Picking a crystal by its band gap from crystals that contain magnesium

Task: among 10 crystals that contain magnesium, find one with a band gap of 1.0 eV ± 0.1 eV. Each candidate is calculated separately with HSE06@PBE in GPAW 26.7.0. Relaxation of the structures had been done earlier, with PBE. The mean atomic mass of each candidate is already known:

```
candidate,structure,mean atomic mass (u)
Mg3PbTe2Se2,Pm,87
Mg5CdTe3Se2S,Cm,67
MgCN2,R-3m,16
MgCl2,rutile,32
MgHg2SeS2,P3m1,95
MgZn3SeS3,Pm,49
MgSe,wurtzite,52
Sr3MgPtO6,R-3c,53
MgH2,rutile,9
Mg3BeO4,Cm,18
```

The mean atomic mass serves as a guide here, since earlier results for crystals that contain magnesium show that a higher mean atomic mass mostly comes with a smaller band gap.

The calculation for MgH2, the first candidate, yields 4.8 eV. Too high, so next comes a crystal with a higher mean atomic mass: Mg5CdTe3Se2S, at 67 u. It gives 2.1 eV. Above the target. Next is Mg3PbTe2Se2, whose mean atomic mass is higher at 87 u, with a result of 2.0 eV. Since that is too high, MgHg2SeS2, with a higher mean atomic mass of 95 u, is next. Result: 1.0 eV. This crystal matches the target value 1.0 eV, so the search stops after four runs.